This search looks for the biaxial strain in the (0001) plane that brings the Fermi velocity of MgSiAs2 (R-3m) to 5.63 ×10⁵ m/s, to within 0.05 ×10⁵ m/s, using PBE calculations in SIESTA 5.4.2. Calculations can be performed at 0, +1, +2 and +3 % only.

Starting at 0 %, the run returns 6.36 ×10⁵ m/s.

With the first run at an end of the range and its value too high, only one direction is left to explore. The workflow continues with +1 %: 5.98 ×10⁵ m/s.

The last two runs define a straight line that meets the target at about +1.9 %. The nearest possible setting, +2 %, yields 5.65 ×10⁵ m/s.

This is within the tolerance of the target, and the search ends after three runs.